We search 10 crystals of space group P2/m for one with a maximum atomic spin moment of 2.9 μB, within 0.1 μB, and calculate the maximum atomic spin moment with LDA in VASP for one candidate at a time. The table shows the volume per atom of every candidate, taken from earlier calculations.

| candidate | volume per atom (Å³) |
|---|---|
| Fe3Au5 | 14.9 |
| Fe3CoPt8 | 13.7 |
| FeCo2Ni3 | 10.2 |
| HfTi2CrN4 | 9.4 |
| Fe3Ni5 | 10.3 |
| FeNiPtIr | 12.7 |
| HfNbV2O8 | 10.7 |
| Fe5Ni2Pt3 | 12.1 |
| Mg4CdCuO6 | 9.8 |
| Mg4CdNiO6 | 9.6 |

Among crystals of space group P2/m, a larger volume per atom mostly goes with a larger maximum atomic spin moment, according to earlier results. The search uses this to pick candidates.

Our first calculation, for HfTi2CrN4, yields a maximum atomic spin moment of 1.3 μB. Too low. We therefore turn to FeNiPtIr, whose volume per atom is larger at 12.7 Å³, and obtain 2.5 μB. A linear estimate from the last two results suggests a volume per atom of roughly 13.8 Å³. The closest remaining candidate is Fe3CoPt8, with 13.7 Å³, whose calculation yielded 2.9 μB. The result identifies this crystal as the one sought, which completes the search.